**Adjustment of the density of Sb4Te3S3 (C2/m) by biaxial strain in the (001) plane**

This entry records the search for the biaxial strain in the (001) plane at which the density of Sb4Te3S3 (C2/m) reaches 5.548 g/cm³, within 0.010 g/cm³. Each run is a PBE+D3(BJ) calculation performed in VASP 6.6.1. Calculations are available only at the following settings: -1, 0, +1 and +2 %.

At +1 %, the initial calculation yields 5.613 g/cm³. So far the result is too high. It is known that stretching a crystal usually lowers its density. The search therefore moves to +2 %, which yields 5.543 g/cm³. The deviation from the target is within the tolerance, and the search stops here. An interpolation between the calculated points places the exact value of 5.548 g/cm³ at roughly +1.93 %.